# Searching among crystals of the Cu3Au type that contain lithium for a target Young's modulus

Out of 10 crystals of the Cu3Au type that contain lithium, we wanted the one whose Young's modulus is 12 GPa, give or take 3 GPa. Each candidate was calculated in turn with PBEsol, using VASP.

We already have the volume per atom of each candidate from previous calculations. They are:

<table>
<tr><th>candidate</th><th>volume per atom (Å³)</th></tr>
<tr><td>Li3Cu</td><td>14.73</td></tr>
<tr><td>Li3Ag</td><td>16.17</td></tr>
<tr><td>LiCu3</td><td>11.45</td></tr>
<tr><td>LiAu3</td><td>15.80</td></tr>
<tr><td>LiIn3</td><td>22.46</td></tr>
<tr><td>LiAg3</td><td>15.92</td></tr>
<tr><td>Sr3Li</td><td>45.16</td></tr>
<tr><td>Li3Hg</td><td>17.07</td></tr>
<tr><td>LiFe3</td><td>10.60</td></tr>
<tr><td>LiGa3</td><td>15.92</td></tr>
</table>

For crystals of the Cu3Au type that contain lithium, earlier results suggest a trend: the volume per atom and the Young's modulus tend to move in opposite directions, so those with a larger volume per atom mostly have a lower Young's modulus. This guides which one to pick.

The first candidate is Li3Cu, and its Young's modulus comes out at 32 GPa. This is more than the target, which points toward a larger volume per atom. Li3Hg, with 17.07 Å³, gives 35 GPa. This time the rule of thumb failed: Li3Hg ended up further from the target. Clearly there is more to it than the volume per atom, but the search continues. With the value too high, LiIn3 follows, with a larger volume per atom of 22.46 Å³. It yields 36 GPa. The result for LiIn3 moved away from the target, against the rule of thumb, so the volume per atom is not all that counts. The search goes on. We are above the target, so we move to a larger volume per atom and take Sr3Li (45.16 Å³). The result is 13 GPa. This crystal is the answer, since its result is within the tolerance of the target.